Finding the number of layers that gives SnO (Pmn2_1) a chosen band gap

Our task is to find the number of layers at which SnO (Pmn2_1) has a band gap of 1.506 eV, within 0.050 eV. Calculations with LDA, run in Quantum ESPRESSO 7.5, will answer it. Before these calculations, the structures were relaxed with a different method, PBE+D3(BJ). We can carry out runs at 1, 2, 3 and 4 layers and at no other settings.

We begin at 1 layer and obtain 2.527 eV. Starting at an end of the range gave a value that was too high. That leaves a single direction to search in, and the next choice is 3 layers. It yields 1.639 eV. We moved in the right direction, but too little. The next run, further on at 4 layers, gives 1.496 eV. This result lies within the tolerance, which completes the search.